### Ti2NbVO8 (C2/m): pressure required for a given volume per atom

We look for the pressure at which Ti2NbVO8 (C2/m) has a volume per atom of 10.846 Å³, within 0.010 Å³. The runs use PBE in VASP 6.6.1. The set of settings for which results can be obtained is limited to 0, 1.5, 3 and 6 GPa.

First run: 3 GPa, result 10.769 Å³. The value so far is too low. Since pressure lowers the volume per atom, the next run uses 1.5 GPa. It gives 10.844 Å³. The deviation from the target 10.846 Å³ is within the tolerance. The search ends here.